Our goal here: a density of 7.00 g/cm³ for InSb (P4/mmm), within 0.01 g/cm³, by choosing the right pressure. All runs are done with PET-MAD-S 1.6 in UPET 0.3.1. Calculations are limited to this set: 0, 0.5, 1 and 1.5 GPa.

Starting at 1.5 GPa, we obtain 7.07 g/cm³.

A value that is too high has to be corrected, and because pressure raises the density, the correction means going to 1 GPa. That run gives 7.00 g/cm³. This is within the tolerance of the target, so the search stops here.